Calculations with LDA, run in GPAW, are used to find the share of Mo replaced by Ta that brings the mean nearest-neighbour distance of Mo (bcc) to 2.7761 Å, allowing 0.0060 Å either way. The choice is limited, as the calculations can be carried out only at 0, 25, 50, 75 and 100 %.

The opening run is made at 100 % and returns 2.8161 Å.

The search began at an extreme setting, and the result came out too high. That leaves settings on one side only. Trying 75 % next gives 2.7795 Å.

This falls within the tolerance of the target, and the search ends after two runs.